Task: find the pressure at which the volume per atom of VGaS4 (Cmmm) reaches 16.6 Å³, within 0.1 Å³. Calculations use MACE-MPA-0 in MACE. The calculations cover 0, 3, 6 and 12 GPa. No other settings are available.

The first run is at 6 GPa. It gives 17.4 Å³. It is known that pressure lowers the volume per atom. The value is too high, so 12 GPa is the next setting. It gives 16.6 Å³. The result is close enough to 16.6 Å³. The search ends here, after two runs.